**The Debye temperature as a search criterion across crystals of space group R32 that contain oxygen**

Target: a Debye temperature of 501 K, within 10 K. Candidates: 8 crystals of space group R32 that contain oxygen. Method: PBE in VASP, one candidate per run.

For each candidate, the known mean atomic mass is given below.

```
candidate  mean atomic mass (u)
MgGeO3                    28.99
BaSc2B2O7                 30.07
SiO2                      20.03
ZnSnO3                    46.42
GeO2                      34.88
ScInO3                    41.55
SnO2                      50.24
Ca2SiCO6                  21.62
```

In earlier results for crystals of space group R32 that contain oxygen, a lower Debye temperature mostly comes with a higher mean atomic mass. Candidates are chosen with this in mind. For MgGeO3, the first candidate, the Debye temperature is 688 K. Since the value is too high, we try ScInO3. Its mean atomic mass of 41.55 u is higher. The result is 502 K. It meets the target within the tolerance. The search ends after two runs.